Goal: a longitudinal speed of sound of 6.9 km/s ± 0.2 km/s among 16 crystals that contain silicon. Candidates are calculated one by one (AM05, SIESTA).

Earlier calculations give the mean nearest-neighbour distance of each candidate:

```
candidate     structure  mean nearest-neighbour distance (Å)
Mg2Si      antifluorite                                 2.75
TiSiO4            I-4m2                                 1.80
NbNiSi     half-Heusler                                 2.43
Mg2SiSnO6            Cm                                 1.85
Mg2TiSiO6            Cm                                 1.78
TiSiO4            F-43m                                 1.66
HfSi2              Fddd                                 2.62
SiCO4             F-43m                                 1.41
MoSiAs           P4/nmm                                 2.55
CoSi              P2_13                                 2.30
RuSi              P2_13                                 2.39
LiAlSi     half-Heusler                                 2.56
TaNiSi     half-Heusler                                 2.43
TiSiO4             Cmmm                                 1.83
SiO2             rutile                                 1.77
SiGeO4            F-43m                                 1.64
```

For crystals that contain silicon, earlier results link a larger mean nearest-neighbour distance mostly to a lower longitudinal speed of sound. The next candidate is picked accordingly.

Start with MoSiAs: 6.4 km/s. Too low, hence NbNiSi, with mean nearest-neighbour distance 2.43 Å, which is smaller. It gives 6.6 km/s. A straight line through the last two results puts the target at a mean nearest-neighbour distance of about 2.25 Å. Nearest among those left is CoSi (2.30 Å), which gives 7.9 km/s. Linear estimate from the last two results: mean nearest-neighbour distance about 2.40 Å. Closest remaining: RuSi at 2.39 Å, result 6.9 km/s. The result meets 6.9 km/s within the tolerance, and this crystal is the one looked for.